Which of the crystals that contain phosphorus has the wanted longitudinal speed of sound

Target: a longitudinal speed of sound of 3.60 km/s, within 0.09 km/s, among 11 crystals that contain phosphorus. Candidates are computed in turn with GFN1-xTB in tblite. The mean atomic mass of each candidate is already known:

| candidate | mean atomic mass (u) |
|---|---|
| Ga5As4P (I-4) | 68 |
| In4AsP3 (Amm2) | 78 |
| Al3GaP4 (Pm) | 34 |
| InP (R-3m) | 73 |
| Al3As2P (Cm) | 44 |
| In7As6P (R3) | 92 |
| Ga5SbAs2P2 (R3m) | 68 |
| AlIn4P5 (I-4m2) | 64 |
| Ga5In3P8 (P3m1) | 59 |
| InB3P4 (I-42m) | 34 |
| Al4As3P (Cm) | 45 |

The choice is guided by earlier results for crystals that contain phosphorus: a higher mean atomic mass has mostly come with a lower longitudinal speed of sound. Starting with In4AsP3, the calculated longitudinal speed of sound is 4.39 km/s. To come down, the next choice is In7As6P, whose mean atomic mass of 92 u is higher. It gives 3.65 km/s. This crystal fits the target, so the search stops here.